### The maximum zone-centre phonon frequency without LO shift as a criterion for choosing among crystals of space group I-4m2

We seek, among 13 crystals of space group I-4m2, a crystal whose maximum zone-centre phonon frequency without LO shift is 124.34 cm⁻¹, to within 20.00 cm⁻¹. Candidates are calculated one after another with PET-OMat-S in UPET 0.3.1.

We know the mean atomic mass of all candidates beforehand. It is given in the table.

```
candidate   mean atomic mass (u)
GaIn2SbAs2                  95.2
Si2PbC3                     49.9
CoNiCuMo                    69.3
In5SbP4                     82.0
LuMnCoSi2                   69.0
Hg3Te2Se                   156.0
CdHg4S5                    107.5
Hg3SeS2                    124.1
Al2GaAsN2                   37.8
GeAs2Te2S2                  77.4
Pb5TeS4                    129.2
Si7C3                       23.3
LaCoPtSi2                   89.8
```

Among crystals of space group I-4m2, a higher mean atomic mass has in earlier results mostly gone together with a lower maximum zone-centre phonon frequency without LO shift. The search draws on this tendency.

Starting with LuMnCoSi2, we obtain 405.52 cm⁻¹.

The next candidate, Hg3SeS2, has a higher mean atomic mass of 124.1 u, since the last result was too high. It gives 236.90 cm⁻¹.

The value lies above the target. A higher mean atomic mass is called for, and Hg3Te2Se, at 156.0 u, gives 137.81 cm⁻¹.

This meets the target of 124.34 cm⁻¹ within the tolerance. The crystal sought has been found after three runs.